### Determination of the biaxial strain in the (001) plane that yields a prescribed strain normal to the plane in Ba2LaTaO6 (C2/m)

Calculations with PBEsol in VASP 6.6.1 are used to find the biaxial strain in the (001) plane for which Ba2LaTaO6 (C2/m) attains a strain normal to the plane of −1.089 %, to within 0.200 %. The settings considered here are restricted to -2, -1, +1 and +2 %.

An initial run is made at −2 % and results in 2.103 %. It is known that a crystal that is stretched in a plane usually gets thinner across it. With the current value too high, the calculation was therefore repeated at −1 %, which yielded 1.049 %. From a straight line through the two most recent results, the target is expected at about +1.0 %. The run is made at +1 %, the nearest available setting, and gives −0.987 %. This lies within the tolerance, and the search was concluded after three runs.